The question is which of 9 crystals of space group Imm2 has a minimum optical phonon frequency of 35 cm⁻¹, within 4 cm⁻¹. It is answered by calculating the minimum optical phonon frequency of the candidates one by one, with PET-OMat-S in UPET.

From earlier calculations, the bulk modulus is already available for every candidate. These values are shown below.

| candidate | bulk modulus (GPa) |
|---|---|
| Ta5CrC3N3 | 289.20 |
| Ge9Pb | 50.59 |
| CoIrRuSi6 | 168.01 |
| Ta2W2CN3 | 346.24 |
| NiPdRuSi6 | 145.08 |
| Al2NiCu | 119.15 |
| Al2GaAs3 | 64.20 |
| BaAl2In2 | 42.40 |
| NiIrRuSi6 | 160.65 |

The choice of candidates can be guided by earlier results for crystals of space group Imm2. In those, the minimum optical phonon frequency was mostly higher when the bulk modulus was higher. A value of 79 cm⁻¹ is obtained for NiPdRuSi6, the first candidate. The result lies above the target. For this reason BaAl2In2 is taken next, as its bulk modulus is lower (42.40 GPa). A value of 38 cm⁻¹ is obtained. Since the result is close enough to the target, 35 cm⁻¹, this crystal is taken as the answer.